For Ag3AsSe3 (R3c), I look for the biaxial strain in the (0001) plane that brings the mean nearest-neighbour distance to 2.4946 Å, with a tolerance of 0.0006 Å. Each run is a PBEsol calculation in VASP 6.6.1. I can only run the calculation at the following settings: 0, +0.5, +1 and +1.5 %.

At 0 % the calculation gives 2.4933 Å. My result is too low at this point. Since stretching a crystal usually moves its atoms apart, the next setting should be +0.5 %. It gives 2.4965 Å. Between the neighbouring settings 0 % and +0.5 % the result passes 2.4946 Å, but neither of them comes within the tolerance. Of the two, 0 % is closer, giving 2.4933 Å. If I draw a straight line between them, it meets the target at roughly +0.20 %.